## AlGa3P4 (Amm2): determination of the biaxial strain in the (001) plane that yields a specified density

This section determines the biaxial strain in the (001) plane required for AlGa3P4 (Amm2) to reach a density of 3.64 g/cm³ within 0.01 g/cm³. All runs were performed in UPET 0.3.1 at the PET-OMat-S level. Calculations are available only at -1.5, -0.75, 0, +0.75 and +1.5 %.

The first run, at 0 %, gave 3.58 g/cm³. As the result is too low and stretching a crystal usually lowers its density, the search was moved accordingly. With -1.5 %, 3.64 g/cm³ was obtained. The required value of 3.64 g/cm³ is reproduced within the tolerance. No further settings were tried.